We searched 8 crystals of space group Cmc2_1 that contain germanium for one with a minimum direct gap of 1.05 eV, within 0.10 eV, calculating the minimum direct gap of each candidate in turn with HSE06@PBE in GPAW. The calculations started from crystal structures that had been relaxed with PBE.

For all candidates, the mean atomic mass was available in advance, as listed in the following table.

```
candidate  mean atomic mass (u)
Ag2GeS3                      64
GePbO2                       78
Li4GeS3O                     24
Si5Ge                        36
NaGe2N3                      35
Li2GeO3                      22
HfGeTe4                     127
ZnGeO2                       43
```

The choice of the next candidate followed earlier results for crystals of space group Cmc2_1 that contain germanium, in which a higher mean atomic mass was mostly accompanied by a smaller minimum direct gap. The search began with NaGe2N3. Its minimum direct gap was calculated as 3.73 eV. Because the last result was too high, GePbO2, with a higher mean atomic mass of 78 u, was calculated next and gave 2.63 eV. That was too high, so a crystal with a higher mean atomic mass came next: HfGeTe4, whose mean atomic mass was 127 u. It gave 1.03 eV. This was the crystal we had been looking for, and the search ended there.